At which share of Cl replaced by Br does the density of ZrHfCl8 (P2) come to 4.077 g/cm³, within 0.070 g/cm³? Calculations with PBE+D3(BJ), carried out in GPAW, are used to answer this. Only the settings 0, 37.5, 50, 87.5 and 100 % are available for the runs.

Starting at 87.5 %, the calculation gives 4.520 g/cm³. This value is too high. Since a single run does not show in which direction to move, a second run is made at 37.5 %. It gives 3.883 g/cm³.

Drawing a straight line through the last two points puts the target near 53 %. The next run is therefore made at 50 %, the nearest available setting, and gives 4.051 g/cm³. The target is thus met within the tolerance, and the search concludes after three runs.